We looked for the strain along [100] under uniaxial stress that brings the transverse strain of NiPd2RuSi4 (Pm) to -0.425 %, with a tolerance of 0.090 %, using PBE in CP2K. The runs were limited to -2.4, -1.2, +1.2 and +2.4 %, so no other settings were available to us.

The first run, at +2.4 %, gives -0.923 %. Our current value is too low. From physics we expect that a crystal that is stretched in one direction usually shrinks across it. Following that, we chose +1.2 %, and it gave -0.477 %. That is within the tolerance, so the search stops here.